This section determines, by MACE-MPA-0 calculations in MACE 0.3.16, the pressure that brings the volume per atom of Si2GeSnO8 (Cmmm) to 8.87 Å³ within 0.03 Å³. Only the settings 0, 5, 10, 15 and 20 GPa can be computed.

The first run, at 0 GPa, gives 9.54 Å³. The setting 5 GPa is chosen next, since the value so far is too high and pressure lowers the volume per atom. The calculation at 5 GPa gives 9.34 Å³. The linear estimate based on the last two runs is 16.8 GPa. At 15 GPa, the nearest setting available, the result is 9.01 Å³. From the last two runs a linear estimate gives about 19.2 GPa, so the next run is at 20 GPa, the nearest setting to it. It returns 8.87 Å³. The result lies within the tolerance, so the search ends here.